## Picking out one of the crystals that contain indium by its Young's modulus

Here 12 crystals that contain indium are screened for a Young's modulus of 78 GPa, with a tolerance of 4 GPa, by calculating one candidate after the other with SevenNet-0 in SevenNet 0.13.0.

From earlier calculations, the formation energy of each candidate is already known:

| candidate | formation energy (eV/atom) |
|---|---|
| GaIn5As2N4 (P31m) | 0.122 |
| Zr4AlInC2 (P-6m2) | -0.707 |
| InBi2 (P6/mmm) | 0.013 |
| YAl4Ga2InO12 (R3) | -2.515 |
| ScAlGa4In2O12 (P1) | -2.160 |
| InCoCu (P3m1) | 0.314 |
| AlInAsP (P3m1) | -0.370 |
| InCu4Ag (F-43m) | -0.001 |
| InAuO3 (C2/c) | -0.823 |
| MgIn2Cd2SiO8 (Cm) | -1.794 |
| In3Cu5 (P-6m2) | 0.072 |
| GaIn3As4 (P-43m) | -0.251 |

Since earlier results for crystals that contain indium show that a higher formation energy mostly comes with a lower Young's modulus, that relation is used to decide which candidate to try.

The first candidate is Zr4AlInC2, and its Young's modulus comes out at 116 GPa.

The result is too high, so a crystal whose formation energy is higher comes next. That is GaIn5As2N4 (0.122 eV/atom), which gives 65 GPa.

Following a linear estimate based on the last two results, a formation energy near -0.089 eV/atom should hit the target. Among the candidates left, InCu4Ag (-0.001 eV/atom) is nearest and gives 76 GPa.

Since this meets the target value 78 GPa, the search is finished.